# Finding the share of Si replaced by Ge that gives Co3NiSi8 (Cmmm) the wanted lattice parameter c

Goal: find the share of Si replaced by Ge at which the lattice parameter c of Co3NiSi8 (Cmmm) is 3.779 Å, give or take 0.001 Å. The calculations are done with PBEsol in the unnamed code. Runs can only be done at the following settings: 0, 3.12, 6.25 and 12.5 %.

The first result, at 0 %, is 3.757 Å. With the first run at one end of the range and its value too low, the remaining choices all lie on one side. Running 6.25 % gives 3.774 Å.

Right direction, but still short of the target. We continue to 12.5 % and get 3.779 Å. This is close enough to the target of 3.779 Å, which ends the search after three runs.